# Locating the pressure at which HfTiO4 (Pmn2_1) attains a given minimum direct gap

We sought the pressure at which the minimum direct gap of HfTiO4 (Pmn2_1) reaches 2.57 eV to within 0.02 eV, using PBE calculations in VASP. Runs are available at 0, 5, 10 and 20 GPa and at no other settings.

At 5 GPa, the initial run gave a value of 2.19 eV. The value is too low, and one point alone does not indicate the direction of the trend. A second run at 10 GPa gave 2.25 eV.

The last step moved in the right direction but not far enough, so the next calculation was made further on, at 20 GPa. It gave 2.57 eV. This meets the target: at 20 GPa, the value is 2.57 eV, reached after three runs.